Using PBEsol in Quantum ESPRESSO 7.5, we search for the biaxial strain in the (0001) plane at which the density of La2SO2 (P-3m1) equals 5.616 g/cm³ to within 0.010 g/cm³. The calculations, however, can be carried out only at 0, +1.5, +3 and +4.5 %, so any answer has to come from among these settings.

Our first run is made at 0 % and returns 5.898 g/cm³. We know that stretching a crystal usually lowers its density. With the current value too high, this points us toward +1.5 %, and the run there gives 5.801 g/cm³.

A linear estimate from the last two runs places the target near +4.4 %. The nearest setting we can use is +4.5 %, and there the calculation gives 5.623 g/cm³. That falls within the tolerance, so no further runs are needed, and the search is complete after three runs.